Finding a target longitudinal speed of sound within crystals that contain aluminium

Which of 12 crystals that contain aluminium has a longitudinal speed of sound of 8.54 km/s, within 0.20 km/s? The longitudinal speed of sound is calculated for one candidate at a time with PET-OMat-S in UPET. The table below lists the mean nearest-neighbour distance of the candidates, as obtained in earlier calculations.

```
candidate   structure  mean nearest-neighbour distance (Å)
AlGaInSb3        P3m1                                 2.74
AlS         rock salt                                 2.60
Al5GaAsP5        Pmm2                                 2.39
Al3PN2          I-4m2                                 2.01
NbAlCo2        P4/mmm                                 2.52
AlGaIn4N6          Cm                                 2.05
AlIn5As3N3       P3m1                                 2.32
Al2PN          Pmc2_1                                 2.04
Y2ScAlN4         R-3m                                 2.28
AlB3P4           Amm2                                 2.03
Al3NiPtRh        P4mm                                 2.57
Al3BiSbP         P3m1                                 2.55
```

The choice of the next candidate follows a tendency seen in earlier results for crystals that contain aluminium, where a larger mean nearest-neighbour distance mostly goes with a lower longitudinal speed of sound.

1. A first calculation for Al5GaAsP5 yields 7.04 km/s.
2. With the result below the target, we continue with Y2ScAlN4, whose mean nearest-neighbour distance is smaller at 2.28 Å. It gives 7.67 km/s.
3. A straight line through the last two results puts the target at a mean nearest-neighbour distance of about 2.13 Å. Of the crystals left, AlGaIn4N6 comes nearest, with 2.05 Å, and gives 6.07 km/s.
4. The result for AlGaIn4N6 moved away from the target, against the rule of thumb, so the mean nearest-neighbour distance is not all that counts. The search continues. With the result below the target, we continue with Al3PN2, whose mean nearest-neighbour distance is smaller at 2.01 Å. It gives 9.09 km/s.
5. The value exceeds the target, so we turn to a larger mean nearest-neighbour distance and calculate Al2PN (2.04 Å), which yields 8.67 km/s.

This crystal matches the target of 8.54 km/s within the tolerance and is the one that was looked for.